Calculations with PBEsol in the unnamed code are used to find out at which pressure the lattice parameter a of Na2Au2TeSe (P4mm) equals 4.2797 Å, within 0.0030 Å. Only the following settings are available for runs: 0, 0.5, 1 and 1.5 GPa.

The run at 0 GPa comes first and gives 4.3407 Å. Here pressure usually shortens the lattice parameters. With the value so far too high, that places the next run at 0.5 GPa, and the result there is 4.3194 Å. From a straight line through the last two points we estimate 1.43 GPa. The closest setting available is 1.5 GPa, giving 4.2814 Å. Since this is within the tolerance, the search is finished after three runs.